Using VASP 6.6.1 with PBE, we calculate the mean nearest-neighbour distance of 11 crystals of space group P4mm that contain sulfur one at a time, until one reaches 2.322 Å within 0.030 Å.

The table below lists the mean atomic mass of each candidate, which is already known.

| candidate | mean atomic mass (u) |
|---|---|
| FeBiSO2 | 66 |
| Hg8Te3Se2S3 | 140 |
| Zn3Pb3Se4S2 | 100 |
| In8Te3Se2S3 | 97 |
| TiPbSO2 | 64 |
| Hg3Pb3Se4S2 | 134 |
| KSbSO2 | 45 |
| Ta3SbS10 | 70 |
| CaHfSb2S2 | 88 |
| Ba4ZrHf3S2O10 | 70 |
| Cd3Pb3Se4S2 | 112 |

Guiding the search is a trend seen earlier in crystals of space group P4mm that contain sulfur, whose members with a higher mean atomic mass mostly show a larger mean nearest-neighbour distance.

The first candidate is Cd3Pb3Se4S2, with a mean nearest-neighbour distance of 2.807 Å.

Above target, so we choose a lower mean atomic mass. FeBiSO2 (66 u) gives 2.145 Å.

Since the result falls short, the next pick has a higher mean atomic mass: Ta3SbS10 at 70 u, yielding 2.334 Å.

That matches the target of 2.322 Å, and the search among crystals stops here.